Goal: find the strain along [110] under uniaxial stress at which the uniaxial stress of Ba2ZrSnO6 (P4/mmm) reaches 4.171 GPa, within 0.400 GPa. Calculations with MACE-MPA-0 in MACE 0.3.16. The grid of settings is fixed at -2, -1, +1 and +2 %, so every run has to use one of these.

Run 1: -2 %, result -4.882 GPa. Current result: too low. Because more stretching needs more tensile stress, +1 % is the setting to try next. The run gives 2.108 GPa. Drawing a line through the last two results gives about +1.9 %. At +2 % the result is 4.001 GPa. The target is met within tolerance after three runs. No further runs.